Locating a prescribed maximum zone-centre phonon frequency without LO shift within crystals that contain gallium

The task is to find a crystal with a maximum zone-centre phonon frequency without LO shift of 531.79 cm⁻¹, within 20.00 cm⁻¹, among 12 crystals that contain gallium. Each candidate is calculated separately with PBEsol in Quantum ESPRESSO. For each candidate, the mean nearest-neighbour distance is already known from previous calculations. The table below shows these values.

\begin{tabular}{lr}
\hline
candidate & mean nearest-neighbour distance (Å) \\
\hline
Y2GaInN4 (R3m) & 2.31 \\
Ga2CoRu (P4/mmm) & 2.51 \\
Al2GaBSb4 (Pmm2) & 2.54 \\
Al2GaBN4 (I-42m) & 1.72 \\
ScAl2GaN4 (P4mm) & 2.01 \\
GaAg (CsCl type) & 2.80 \\
AlGa2N3 (Cmc2\_1) & 1.91 \\
GaAs (wurtzite) & 2.45 \\
Ga3InN4 (P3m1) & 1.96 \\
Sr2TaGaO6 (I4/m) & 2.10 \\
Al2GaAs2P (I-4m2) & 2.42 \\
ScGaBi2O6 (R-3) & 2.08 \\
\hline
\end{tabular}

Among crystals that contain gallium, a larger mean nearest-neighbour distance has in earlier results mostly gone together with a lower maximum zone-centre phonon frequency without LO shift. The search draws on this tendency.

1. The first candidate is Ga3InN4. Its maximum zone-centre phonon frequency without LO shift comes out as 708.49 cm⁻¹.
2. The result exceeds the target. We therefore turn to ScGaBi2O6, whose mean nearest-neighbour distance of 2.08 Å is larger. Its value is 669.41 cm⁻¹.
3. The last two results define a straight line. It reaches the target at a mean nearest-neighbour distance of roughly 2.50 Å, so Ga2CoRu, at 2.51 Å, is next. Its value is 242.46 cm⁻¹.
4. A linear estimate gives a mean nearest-neighbour distance of about 2.22 Å for the target. Of the candidates left, Y2GaInN4 lies closest, at 2.31 Å. It gives 588.09 cm⁻¹.
5. By a linear estimate from the last two results, the target corresponds to a mean nearest-neighbour distance near 2.34 Å. The closest remaining candidate is Al2GaAs2P (2.42 Å), which yields 414.01 cm⁻¹.

The rule that guided the search, together with the results obtained, points to a mean nearest-neighbour distance between 2.31 Å and 2.42 Å. No candidate that remains untried has a mean nearest-neighbour distance in this range. The search therefore ends here without a result. Of the crystals computed, Y2GaInN4 came closest, with 588.09 cm⁻¹.